Our question concerns MgBe2As2 (P-3m1): what thickness of a film with (11-20) faces brings its surface energy to 0.802 J/m², give or take 0.004 J/m²? To find out, we run PBEsol calculations in the unnamed plane-wave code. Keep in mind that runs are available only at 3.8, 7.5, 11.3 and 15.1 Å, so the answer has to be one of these values.

At 15.1 Å, where we start, the calculation gives 0.815 J/m². Since the first run already sat at an end of the range and came out too high, the search can only move the other way. 11.3 Å gives 0.814 J/m². The direction was right, the distance too small. Going on to 3.8 Å, we get 0.685 J/m². With the target enclosed by the runs at 3.8 Å and 11.3 Å, a setting between the two, 7.5 Å, is the natural next step. It yields 0.805 J/m². Since the value now falls within the tolerance, no further runs are needed, and the search finishes after four runs.